Tuning the band gap of Cd2TeS (P-4m2) by biaxial strain in the (110) plane

The aim of this series is to determine at which biaxial strain in the (110) plane the band gap of Cd2TeS (P-4m2) reaches 0.390 eV, within 0.004 eV. Calculations with PBE in Elk 10.4.9 are used to answer this. The runs are restricted to 0, +0.5, +1 and +1.5 %, and no other settings are available.

The initial run was made at 0 % and produced 0.449 eV.

The first run used the setting at one end of the range, and its value came out too high. That leaves only the settings on one side, so +0.5 % is tried next. It gives 0.419 eV.

A straight line through the last two runs reaches the target at about +0.98 %. The nearest available setting is +1 %, which gave 0.390 eV.

This value agrees with the target of 0.390 eV within the tolerance, and the search ends here.